This page records a search for the biaxial strain in the (0001) plane that gives SiC (wurtzite) a minimum direct gap of 4.49 eV, within 0.02 eV. All runs were made with r2SCAN in GPAW. Only the settings -1.5, -0.75, 0, +0.75 and +1.5 % can be used for the runs.

The search is started at +0.75 %, where 4.38 eV results.

This lies below the target. To see which way to go, a second run is made at 0 %, which gives 4.49 eV.

The result lies close enough to the target, and no further runs are needed. In total, two runs were made.